Crystals that contain potassium: locating a crystal with a chosen band gap

This search covers 13 crystals that contain potassium. We seek a band gap of 7.25 eV within 0.20 eV. Each candidate is calculated in turn with PBE in Quantum ESPRESSO. The structures come from an earlier relaxation with PBEsol. Below, each candidate appears with its known mean atomic mass.

```
candidate  structure  mean atomic mass (u)
K2PtCl6        Fm-3m                 54.00
KRu2BiO6      P4/mmm                 54.62
KHF2          I4/mcm                 19.53
RbKH2         P4/mmm                 31.65
KInS2           R-3m                 54.51
K2SiF6         Fm-3m                 24.47
KClO3         P2_1/m                 24.51
KLaHf2O6        Amm2                 63.10
KLiNb2O6          R3                 32.78
K3TeF          Pm-3m                 52.78
KNO2              Cm                 21.28
KYO2            R-3m                 40.00
KZr2BiO6      P4/mmm                 52.65
```

For crystals that contain potassium, mean atomic mass and band gap mostly move in opposite directions in earlier results. A higher mean atomic mass therefore suggests a smaller band gap.

We start with K2PtCl6. It gives 1.75 eV. Below the target, the search moves to a lower mean atomic mass and takes KHF2 (19.53 u). This gives 7.21 eV. It meets the target within the tolerance. The search ends after two runs.